To find which of 9 films that contain indium reaches an ionisation energy of 5.316 eV within 0.040 eV, we ran optB86b-vdW calculations in VASP, one candidate at a time. The crystal structures had been relaxed with PBE before these calculations. Values of band gap for all candidates were available from earlier calculations:

| candidate | crystal structure | film | band gap (eV) |
|---|---|---|---|
| Ga5In10Sb4As11(11-20) | – | 11 Å, Sb at the surface | 0.53 |
| InN(11-20) | wurtzite | 9.0 Å | 0.35 |
| In2Ge2O7(110) | C2/m | 10.6 Å | 1.46 |
| InP(110) | zinc blende | 16.8 Å | 0.82 |
| Al2InAs3(11-20) | P3m1 | 8.3 Å | 1.21 |
| GaIn2As3(11-20) | – | 11 Å, As at the surface | 0.58 |
| In2CdSe4(101) | I-42m | 15.9 Å | 0.79 |
| MgAlInO4(11-20) | R3m | 8.3 Å | 1.74 |
| Al2InN3(11-20) | P3m1 | 9.8 Å | 1.10 |

Earlier results for films that contain indium showed that those with a larger band gap mostly have a higher ionisation energy. This guided the choice of candidates.

A first calculation for Ga5In10Sb4As11(11-20) gave 4.819 eV.

Too low. The next candidate, InP(110), had a larger band gap of 0.82 eV and came out at 5.296 eV.

So this was the crystal in question, found after two runs.